# The pressure at which GaN (zinc blende) reaches the shortest interatomic distance I was after

At which pressure does the shortest interatomic distance of GaN (zinc blende) come to 1.951 Å, within 0.001 Å? I tried to answer this with PBEsol calculations in the unnamed plane-wave code. I could only run the calculations at -2, -1, 0, 1.8, 4.2, 9, 18, 30, 45 and 60 GPa, so the answer has to come from those settings.

At 18 GPa, the result is 1.896 Å. So far the value was too low. It is well established that pressure usually brings the atoms closer together, so the next setting to try was 9 GPa, and it gave 1.920 Å.

Fitting a straight line to the last two runs points to about -2.6 GPa. The nearest setting, -2 GPa, gives 1.955 Å. By a straight line through the last two points, the target should lie around -0.7 GPa. At -1 GPa, the nearest setting, the result is 1.951 Å. That meets the target: at -1 GPa, the value is 1.951 Å, after four runs in total.